The question addressed by these PBE calculations in SIESTA is at which strain along [0001] under uniaxial stress the density of WO3 (P6/mmm) equals 6.30 g/cm³, within a tolerance of 0.01 g/cm³. Only the settings -1.5, -1, -0.5 and 0 % were available for the runs.

The first run, at 0 %, gives 6.24 g/cm³. At this point the result is too low. It is known that stretching a crystal usually lowers its density. This points the search toward -0.5 %, where the value is 6.27 g/cm³. From the last two runs, a linear estimate puts the target at about -1.00 %. The closest setting available is -1 %, and there the result is 6.30 g/cm³. That value is close enough to the target of 6.30 g/cm³, and no further runs are needed.